So, for NbMoSe4 (single layer), we're looking for the biaxial strain in its plane where the mean nearest-neighbour distance comes out at 2.5339 Å, within 0.0008 Å. Each run is a PBEsol calculation in GPAW 26.7.0. The runs available to us cover -1.6, -0.8, 0, +0.8 and +1.6 %, and nothing in between.

First we try +1.6 %, which gives 2.5457 Å. So far the result is too high. We know that stretching a crystal usually moves its atoms apart. That points us to 0 %, which comes out at 2.5372 Å. From a linear estimate based on the last two runs, the target should be near −0.62 %, so the next run is at −0.8 %, the nearest available, giving 2.5334 Å. Here the result is inside the tolerance, and the search is done after three runs.